Selection among crystals of three elements by effective hole mass

A crystal is sought among 11 crystals of three elements whose effective hole mass lies within 0.04 mₑ of 0.83 mₑ. The candidates are calculated in turn with mBJ, run in VASP. The structures were not relaxed with the method used here but were obtained earlier with r2SCAN. The table below gives the minimum direct gap of every candidate, taken from earlier calculations.

| candidate | structure | minimum direct gap (eV) |
|---|---|---|
| Cu5Au3O4 | C2 | 0.5 |
| BiSbO4 | Cmmm | 2.9 |
| ScPdP | half-Heusler | 1.2 |
| In2BN3 | P6_3mc | 1.3 |
| WPb3O6 | Fm-3m | 1.3 |
| Zn6Te5Se | P31m | 2.3 |
| MgCdO2 | Pmmn | 3.3 |
| MgSiAs2 | I-42d | 1.9 |
| MgPbS2 | P3m1 | 2.5 |
| Cd2TeSe | P-4m2 | 1.6 |
| Si2CO6 | C2 | 8.9 |

Earlier results for crystals of three elements show that those with a larger minimum direct gap mostly have a larger effective hole mass. This guides the choice of candidates. For Cd2TeSe, chosen first, the result is 0.35 mₑ. This is too low, so a crystal with a larger minimum direct gap is taken next: BiSbO4, with 2.9 eV. It gives 0.82 mₑ. This matches the target of 0.83 mₑ within the tolerance. The crystal sought has been found.